At which thickness of a film with (001) faces does the band gap of Na4SnS4 (P-42_1c) reach 2.238 eV, within 0.008 eV? Calculations with PBEsol in VASP answer this. We can run at 3.5, 6.9, 10.4 and 13.9 Å. No other settings are possible.

We start at 10.4 Å. The result is 2.113 eV. The value is below the target. The direction is not yet known, so a second run follows at 13.9 Å. It gives 2.074 eV. Wrong direction. The next run goes to the other side, at 6.9 Å, and yields 2.140 eV. The value moved toward the target but did not reach it. A run further on, at 3.5 Å, gives 2.238 eV. This result meets the target. The search stops after four runs.